The mean nearest-neighbour distance of Ti3V2N5 (Immm) depends on the strain along [100] under uniaxial stress. Which strain along [100] under uniaxial stress gives 2.0840 Å, within 0.0004 Å? PET-MAD-S 1.6 calculations in UPET 0.3.1 are used to find out. Runs are available only at -1.5, -1, -0.5 and 0 %.

First run: 0 %, giving 2.0867 Å. Current value: too high. It is known that stretching a crystal usually moves its atoms apart. That points to -0.5 %, which gives 2.0838 Å. 2.0838 Å at -0.5 % is close enough to 2.0840 Å. The search ends after two runs.